Here 11 gallium-doped crystals are screened for a maximum gap near the Fermi level of 0.956 eV, with a tolerance of 0.080 eV, by calculating one candidate after the other with GFN1-xTB in tblite 0.8.0. The candidates and their distances to the site's neighbours, as obtained in earlier calculations, are as follows:

```
candidate  crystal structure                                                                defect  mean distance to neighbours (Å)
Si5Ge3                    Cm                                            Ga-doped, cell of 32 atoms                            2.523
Si4Ge5Sn                  Cm                                            Ga-doped, cell of 30 atoms                            2.538
BP                  wurtzite                                            Ga-doped, cell of 36 atoms                            2.255
BAs              zinc blende                                            Ga-doped, cell of 32 atoms                            2.295
Si3SnC4                 P3m1  Ga-doped, +1.5% biaxial strain in the (0001) plane, cell of 32 atoms                            2.047
Si2GeC3                 P3m1                                            Ga-doped, cell of 24 atoms                            2.105
BN                  wurtzite                                            Ga-doped, cell of 72 atoms                            1.800
Si3Ge7                   R3m                                            Ga-doped, cell of 30 atoms                            2.546
Si5SnC6                   Cm                                            Ga-doped, cell of 24 atoms                            2.066
Si3PbC4                 P3m1                                            Ga-doped, cell of 32 atoms                            2.073
Si5Ge6Sn                  C2                                            Ga-doped, cell of 48 atoms                            2.545
```

The choice of candidates is guided by earlier results for gallium-doped crystals, in which a larger distance to the site's neighbours has mostly gone together with a smaller maximum gap near the Fermi level.

Starting with Ga-doped Si5SnC6, the calculation gives 1.576 eV. That is too high, so the next candidate should have a distance to the site's neighbours that is larger: Ga-doped Si3PbC4, with 2.073 Å. It gives 1.377 eV. As the result lies above the target, the search continues with Ga-doped Si2GeC3, where the distance to the site's neighbours is larger at 2.105 Å, and obtains 1.231 eV. The result is too high, so a crystal whose distance to the site's neighbours is larger comes next. That is Ga-doped BP (2.255 Å), which gives 2.204 eV. The result for Ga-doped BP moved away from the target, against the rule of thumb, so the distance to the site's neighbours is evidently not all that matters. The search continues regardless. Being too high, this calls for a candidate with a distance to the site's neighbours that is larger. Ga-doped BAs, at 2.295 Å, gives 0.974 eV. This is the one we were after, which ends the search after five runs.